**Selecting from crystals of space group R-3 by minimum optical phonon frequency**

The workflow calculates the minimum optical phonon frequency of 11 crystals of space group R-3, one at a time. It stops when a result lies within 4.0 cm⁻¹ of 129.6 cm⁻¹. The calculations use PBEsol in VASP. Each candidate has a bulk modulus from earlier calculations. These values are collected in the following table.

| candidate | bulk modulus (GPa) |
|---|---|
| AlGaS3 | 98.27 |
| LiTaO3 | 90.01 |
| CaPbC2O6 | 74.93 |
| AlInO3 | 198.59 |
| LiTaF6 | 4.56 |
| ScAlO3 | 165.37 |
| La2TiPbO6 | 103.57 |
| AlInS3 | 89.71 |
| AlInSe3 | 71.19 |
| YScO3 | 163.98 |
| Mg6WTeO12 | 135.61 |

Among crystals of space group R-3, a higher bulk modulus mostly goes with a higher minimum optical phonon frequency. The search uses this to choose the next candidate. The search begins with AlGaS3, which gives a minimum optical phonon frequency of 85.6 cm⁻¹. This result is too low. The next candidate therefore has a higher bulk modulus. It is Mg6WTeO12, with a bulk modulus of 135.61 GPa. Its result is 110.3 cm⁻¹. A straight line through the last two results puts the target at a bulk modulus of about 164.79 GPa. Among the remaining candidates, ScAlO3 comes nearest, at 165.37 GPa. It gives 206.0 cm⁻¹. A linear estimate from the last two results points to a bulk modulus of about 141.61 GPa. The closest remaining candidate is YScO3, with 163.98 GPa. Its result is 131.8 cm⁻¹. YScO3 gives 131.8 cm⁻¹. This meets the target of 129.6 cm⁻¹. The search took four runs.